Search over strain along [001] under uniaxial stress for a target mean nearest-neighbour distance in La2LuAlO6 (C2/m)

Using MACE with MACE-MPA-0+D3(BJ), we locate the strain along [001] under uniaxial stress at which La2LuAlO6 (C2/m) reaches a mean nearest-neighbour distance of 2.043 Å to within 0.001 Å. The available settings are limited to -1.6, -0.8, 0, +0.8 and +1.6 %.

The first run, at +0.8 %, gives 2.037 Å.

We know that stretching a crystal usually moves its atoms apart. As the present value is too low, the search continues with +1.6 % and obtains 2.043 Å. This lies within the tolerance of the target, and the search ends here.